Suppose we need a crystal with a longitudinal speed of sound of 5.297 km/s, within 0.070 km/s, from a set of 10 crystals of space group I-4m2 that contain phosphorus. Calculations with GFN1-xTB in tblite are done for one candidate after another. The following table gives the mean nearest-neighbour distance of the candidates, as found in earlier calculations.

```
candidate  mean nearest-neighbour distance (Å)
B3PN2                                     1.68
Al5AsP4                                   2.40
In3AsP2                                   2.59
Al2InAsP2                                 2.41
Al3As2P                                   2.40
AlIn4P5                                   2.52
Ga3AsP2                                   2.45
Al5As2P3                                  2.39
AlIn2P3                                   2.49
AlGa2As2P                                 2.43
```

For crystals of space group I-4m2 that contain phosphorus, a larger mean nearest-neighbour distance mostly goes with a lower longitudinal speed of sound, as earlier results show. We use this to choose among the candidates. The first candidate is B3PN2, and its longitudinal speed of sound comes out as 13.431 km/s. The value lies above the target, so the next candidate should have a larger mean nearest-neighbour distance. We choose Ga3AsP2 (2.45 Å) and obtain 5.189 km/s. From a linear estimate based on the last two candidates, a mean nearest-neighbour distance of about 2.44 Å should meet the target. The nearest remaining crystal is AlGa2As2P, with 2.43 Å, and its result is 4.981 km/s. Against expectation, AlGa2As2P moved away from the target, a reminder that the mean nearest-neighbour distance is only a rough guide. Since the result is too low, we move to Al5AsP4, whose mean nearest-neighbour distance of 2.40 Å is smaller. Its result is 6.743 km/s. The result is too high. Following the rule of thumb, we pick Al2InAsP2, which has a larger mean nearest-neighbour distance of 2.41 Å, and obtain 5.311 km/s. This is the crystal we wanted, and the search ended after five runs.